### Which of the crystals that contain hafnium has the wanted density of states near the Fermi level?

We have 8 crystals that contain hafnium. We look for one with a density of states near the Fermi level of 1.076 states/eV per atom, within 0.030 states/eV per atom. Each candidate is calculated separately with revPBE, using ABINIT. All structures were first relaxed. This was done with PBE. Each candidate comes with a known mean atomic mass, shown in the table.

```
candidate       mean atomic mass (u)
ZrHfSi2 (Pmmm)                  81.5
HfTi3CN3 (R3m)                  47.0
HfAl (WC type)                 102.7
ZrHf (WC type)                 134.9
HfGa (WC type)                 124.1
HfMn (WC type)                 116.7
HfVW (Imma)                    137.8
LuHf (WC type)                 176.7
```

For crystals that contain hafnium, earlier results link the two properties: a higher mean atomic mass mostly comes with a higher density of states near the Fermi level. This tells us which candidate to try. First we calculate ZrHfSi2. This gives 0.471 states/eV per atom. We are too low. A crystal with a higher mean atomic mass should help. HfVW has 137.8 u and gives 1.245 states/eV per atom. Draw a straight line through the last two points. It meets the target near a mean atomic mass of 125.5 u. The closest remaining candidate is HfGa (124.1 u). The result is 1.076 states/eV per atom. This crystal meets the target of 1.076 states/eV per atom. We stop after three runs.